Which pressure gives Ti3V2N5 (R-3m) a density of 5.825 g/cm³, to within 0.020 g/cm³? Calculations with PET-MAD-S 1.6 in UPET 0.3.1 are used to find out. Consider only 0, 5, 10, 15 and 20 GPa, since runs at any other setting are not possible here.

Start with 0 GPa. The result is 5.717 g/cm³. With the value too low, the next setting is chosen on the side indicated by the fact that pressure raises the density. This is 5 GPa, and the result is 5.820 g/cm³. The value is accepted. In total, two runs were made.